**Identifying a crystal with a specified Young's modulus among crystals of space group R3m**

We looked for a Young's modulus of 247.63 GPa, within 8.00 GPa, among 10 crystals of space group R3m. One candidate at a time was calculated with LDA in SIESTA.

Earlier calculations provide the volume per atom for every candidate. These values are given in the following table.

| candidate | volume per atom (Å³) |
|---|---|
| MgSnSeS | 22.1 |
| SiPbBiSb | 30.2 |
| BN | 8.4 |
| ReSeS | 17.7 |
| ZnSiN2 | 10.2 |
| Zn2HgS3 | 20.9 |
| Al2SeS | 22.3 |
| InBSbN | 16.9 |
| Zr2BrN2Cl | 17.3 |
| Bi3Sb5 | 31.4 |

The search is guided by a trend seen in earlier results for crystals of space group R3m. In these, a larger volume per atom is mostly accompanied by a lower Young's modulus. For the first candidate, InBSbN, the Young's modulus came out as 129.07 GPa. To raise the result, the next candidate needed a smaller volume per atom. BN, with 8.4 Å³, gave 251.44 GPa. It is therefore the crystal that was looked for. The search required two runs.